For Ta2WMoC4 (Amm2), the question was at which biaxial strain in the (010) plane its strain normal to the plane would equal -0.653 %, within 0.100 %. It was answered with PET-OMat-S calculations run in UPET 0.3.1. Only -3, -1.5, +1.5 and +3 % were available as settings for the runs.

The search began at +3 %, which gave -1.186 %.

The last value was too low. The next setting, +1.5 %, was taken from the side indicated by the fact that a crystal that is stretched in a plane usually gets thinner across it, and the run gave -0.621 %.

The target of -0.653 % was reached at +1.5 %, with -0.621 %, after two runs.

By interpolation between the runs, the value would be exactly -0.653 % at about +1.58 %.